Calculations with PBEsol in the unnamed plane-wave code are used to find the strain along [001] under uniaxial stress at which LaP (rock salt) attains a transverse strain of −0.106 %, to within 0.020 %. Runs can be carried out at -1.5, -0.75, +0.75 and +1.5 %, and at no other setting.

Starting at −0.75 %, the calculation returns 0.098 %. The value obtained so far is too high. Since a crystal that is stretched in one direction usually shrinks across it, the next run uses +1.5 %, which gives −0.189 %. Following a straight line through the two latest results leads to about +0.85 %. The nearest setting, +0.75 %, produces −0.096 %. This satisfies the tolerance, which concludes the search.